# Finding the share of Te replaced by Se that gives BeTe (zinc blende) a target heat capacity at 300 K

The question here is at which share of Te replaced by Se the heat capacity at 300 K of BeTe (zinc blende) reaches 20.64 J/(K·mol of atoms), within 0.04 J/(K·mol of atoms), and we answer it with PBEsol calculations in VASP. The calculations can only be carried out at 0, 25, 50, 75 and 100 %, so the answer has to come from among these settings.

A first run at 50 % comes out at 20.34 J/(K·mol of atoms).

Since the value is too low and one point alone gives no direction, we try 0 % next, which yields 20.65 J/(K·mol of atoms).

This meets the tolerance, and the search is finished.

If we interpolate between the runs, the value would be exactly 20.64 J/(K·mol of atoms) at roughly 1.6 %.